The aim of this numerical experiment is to find, among 11 crystals of space group C222 that contain tungsten, one whose lattice parameter c is 6.7010 Å within 0.0500 Å. The lattice parameter c is calculated with PET-OMat-S in UPET, one candidate at a time.

Already available for every candidate is the mean atomic mass, listed in the following table.

```
candidate  mean atomic mass (u)
Ta2WSi6                   79.36
Cr2WSi6                   50.70
Al4Ni2W3                  86.31
TaW2Si6                   79.68
HfTi2WO8                  48.84
NbW2Si6                   69.90
TiVW2N2                   82.42
Hf3WO8                    70.61
WSi2O6                    37.33
Zr2WGe6                   89.12
WGe2O6                    47.23
```

Earlier results for crystals of space group C222 that contain tungsten show that those with a higher mean atomic mass mostly also have a larger lattice parameter c, and this guides the choice of the next candidate.

We begin with NbW2Si6, and the calculation gives 6.5811 Å. To raise the value toward the target, a crystal with a higher mean atomic mass is chosen next: Hf3WO8, at 70.61 u, which gives 5.6730 Å. The result for Hf3WO8 moved away from the target, contrary to the rule of thumb, so the mean atomic mass is evidently not the only factor. The search continues nonetheless. Since the result lies below the target, we turn to a crystal with a higher mean atomic mass, namely Zr2WGe6 at 89.12 u. It gives 6.9187 Å. From the last two results on a straight line, the target lies at about 85.89 u in mean atomic mass. The run on Al4Ni2W3 (86.31 u) gives 6.7030 Å. With this value inside the tolerance, the crystal sought has been found, and the search ends after four runs.